### Matching a required electron affinity within a set of single layers

Among 10 single layers, one with an electron affinity of 2.12 eV (within 0.10 eV) is sought. Candidates are calculated one after the other with revPBE+D3(BJ) in Quantum ESPRESSO. Prior to these calculations, the geometries were relaxed using another method, PBE+D3(BJ).

Earlier calculations provide band gap for all candidates, as summarised below.

| candidate | band gap (eV) |
|---|---|
| SnSeS | 1.0 |
| TeO2 | 2.6 |
| Bi2Te2Se | 1.0 |
| GaS | 2.6 |
| MgCl2 | 6.2 |
| GaSe | 2.1 |
| SnO | 3.1 |
| InTe | 1.7 |
| Sb2Te3 | 0.8 |
| Sb2Se3 | 0.6 |

The choice was guided by a trend seen in earlier results for single layers: a larger band gap mostly comes with a smaller electron affinity.

The first candidate is TeO2, for which an electron affinity of 3.27 eV is obtained. Too high a value is obtained, so the search moves to a larger band gap. SnO, at 3.1 eV, gives 2.19 eV. The result lies within tolerance, so this is the crystal being searched for.